## Screening crystals that contain nitrogen for a target band gap

Goal: a band gap of 1.48 eV, within 0.09 eV, among 12 crystals that contain nitrogen. Candidates are run singly with PBE in ABINIT. Geometries come from an earlier relaxation with PBEsol.

Known mean atomic mass for all candidates is listed below.

| candidate | structure | mean atomic mass (u) |
|---|---|---|
| YSc2In2N5 | Imm2 | 47.85 |
| LuCuIN | P3m1 | 94.86 |
| Si3Ge3N8 | P-6 | 29.59 |
| ScBN2 | P3m1 | 20.95 |
| YInN2 | P-3m1 | 57.94 |
| Ga2PN | P3m1 | 46.11 |
| SiGe5N8 | R-3m | 35.95 |
| KNaZrN2 | P-4m2 | 36.27 |
| ZrNbCN | P4/mmm | 52.54 |
| ZrMoN | P3m1 | 67.06 |
| AlGaSbN | P3m1 | 58.12 |
| Zr3Si3N8 | Pm | 33.57 |

For crystals that contain nitrogen, earlier results link a higher mean atomic mass to a smaller band gap in most cases. This trend guides which candidate comes next.

First run: Ga2PN, giving 0.00 eV. The value is too low. ScBN2, whose mean atomic mass is lower at 20.95 u, gives 1.99 eV. Linear estimate: mean atomic mass near 27.40 u. The nearest remaining candidate, Si3Ge3N8 at 29.59 u, gives 3.26 eV. Si3Ge3N8 does not follow the rule of thumb. Its result moved away from the target, so mean atomic mass alone does not decide. KNaZrN2 follows, chosen for its higher mean atomic mass of 36.27 u. Result: 1.50 eV. This is close enough to 1.48 eV. The crystal sought has been found after four runs.